Wanted is the pressure at which the density of TiO2 (P6_3/mmc) comes to 1.73 g/cm³, give or take 0.01 g/cm³. The answer comes from calculations with Buckingham in LAMMPS. Runs are possible only at 0, 2, 4, 6 and 8 GPa.

At 4 GPa, the first calculation gives 1.81 g/cm³.

So far the value is too high. It is known that pressure raises the density. This points to 2 GPa as the next setting. The result is 1.77 g/cm³.

The linear estimate from the last two runs is about 0.0 GPa. The next run uses the nearest available setting, 0 GPa, and gives 1.73 g/cm³.

The result is close enough to the target. No further runs are needed.

Each run above appears in the table below. The rows follow the order of the runs.

| pressure (GPa) | density (g/cm³) |
|---|---|
| 4 | 1.81 |
| 2 | 1.77 |
| 0 | 1.73 |